## Screening point defects in crystals that contain zirconium for a target change in volume per atom

Which of 15 point defects in crystals that contain zirconium has a change in volume per atom of -1.08 %, within 0.20 %? The candidates were calculated one at a time with PBE+D3(BJ) in GPAW 26.7.0 to answer this. Earlier calculations give the distance to the site's neighbours of every candidate, and these values are collected in the following table.

```
candidate   crystal structure                                                              defect  mean distance to neighbours (Å)
ZrSn3Se4S4               P3m1                                          Cl-doped, cell of 36 atoms                           2.7751
ZrHfSnS6                 P3m1                                          Bi-doped, cell of 36 atoms                           2.9976
ZrSnSe3S                 P3m1                                          Cl-doped, cell of 24 atoms                           2.6981
ZrHfSe2S2                P3m1  As-doped, +1% biaxial strain in the (0001) plane, cell of 24 atoms                           2.6602
ZrTiI2N2                 Pmm2                                          Se-doped, cell of 24 atoms                           2.7222
ZrSe2               CdI2 type                                                              25% Sb                           3.0151
ZrSn2S6                 P-3m1                                          Ta-doped, cell of 36 atoms                           2.4876
ZrHf3Se8                 P2/m                                           V-doped, cell of 24 atoms                           2.5616
ZrTiSn2S8                P3m1                                                             4.17% P                           2.4688
ZrHf2Se3S3               P3m1                                          Sb-doped, cell of 36 atoms                           2.9413
Zr2HfSe6                P-3m1                                                              25% Nb                           2.6392
Zr2Sn2SeS7               P3m1                                                              25% Sb                           2.6239
ZrHfTeSe3                  Pm                                          Nb-doped, cell of 24 atoms                           2.6505
ZrHf2S6                 P-3m1                                           I-doped, cell of 36 atoms                           2.9290
ZrHf3SeS7                  Cm                                           Y-doped, cell of 24 atoms                           2.6669
```

Earlier results for point defects in crystals that contain zirconium show that those with a larger distance to the site's neighbours mostly have a larger change in volume per atom, and this guided the choice of candidates.

1. The search begins with Y-doped ZrHf3SeS7, which gives a change in volume per atom of 0.72 %.
2. Being too high, the result leads to ZrTiSn2S8 with 4.17% P, a candidate with a smaller distance to the site's neighbours of 2.4688 Å. Its calculation gives -1.03 %.

This crystal meets the target within the tolerance and ends the search.